# Search over biaxial strain in the (001) plane for a chosen density of Hf4NbN5 (I4/mmm)

Target for Hf4NbN5 (I4/mmm): a density of 12.703 g/cm³, within 0.040 g/cm³. I vary the biaxial strain in the (001) plane and calculate each setting with PBEsol in Quantum ESPRESSO 7.5. Runs are possible at 0, +1.5, +3 and +4.5 % only, so I have to work with those points.

Starting point: 0 %, giving 12.998 g/cm³. The last result is too high, and stretching a crystal usually lowers its density. I therefore chose +1.5 % as the next setting. Result: 12.690 g/cm³.

That is inside the tolerance, and I need no further runs. Interpolating between runs places exactly 12.703 g/cm³ near +1.44 %.